This brief records a search for the shear strain between [1-100] and [11-20] that brings the band gap of SnS2 (CdI2 type) to 1.16 eV, to within 0.01 eV, using rev-vdW-DF2 as implemented in VASP. The admissible settings are limited to 0, +1.2, +2.4 and +3.6 %.

The run at +1.2 % returns 1.10 eV.

A second run is needed to find the direction, the first value being too low. It is made at +3.6 % and gives 1.00 eV.

A straight line through the last two runs reaches the target at about -0.2 %. The nearest available setting, 0 %, gives 1.15 eV.

This lies within the tolerance, and the search ends here.

The runs described above are collected in the table that follows, ordered as they were performed.

| strain (%) | band gap (eV) |
|---|---|
| 1.2 | 1.10 |
| 3.6 | 1.00 |
| 0 | 1.15 |